**Matching a wanted volume per atom within crystals that contain germanium: a computational search**

We search 12 crystals that contain germanium for one with a volume per atom of 17.355 Å³ (to within 0.800 Å³), calculating candidates one by one with MACE-MPA-0 in MACE 0.3.16.

For all candidates, the mean atomic mass is known in advance:

| candidate | structure | mean atomic mass (u) |
|---|---|---|
| ZrGeO4 | P-4m2 | 37.98 |
| LiLaCu4Ge4 | P4mm | 69.06 |
| GeSnBi4Te8 | C2/m | 146.29 |
| Ti3NiPd2Ge3 | Amm2 | 70.34 |
| Ge2BiSbTe4Se | Cm | 118.37 |
| BaZrAl4Si2Ge2 | P2/m | 53.79 |
| Ba3GeS4 | Pm-3m | 76.61 |
| CoNi3SiGe | P3m1 | 55.95 |
| HfSi3Ge2N8 | Pm | 37.15 |
| Ge4Te2SeS | P2/m | 82.09 |
| NiPdSiGe | Pm | 66.46 |
| CoNiGe2 | Pmn2_1 | 65.72 |

In earlier results for crystals that contain germanium, candidates with a higher mean atomic mass were mostly those with a larger volume per atom. This informs which one we try next. Ge2BiSbTe4Se comes first, and its volume per atom is 32.322 Å³. To bring the value down, the search moves to a lower mean atomic mass and takes CoNiGe2 (65.72 u), which gives 13.377 Å³. Drawing a straight line through the latest two results gives a mean atomic mass of about 76.78 u. We calculate Ba3GeS4 (76.61 u) and obtain 30.930 Å³. A straight line through the last two results puts the target at a mean atomic mass of about 68.19 u. The closest remaining candidate is LiLaCu4Ge4 (69.06 u), which gives 17.792 Å³. With this result the crystal meets the target of 17.355 Å³, and we stop after four runs.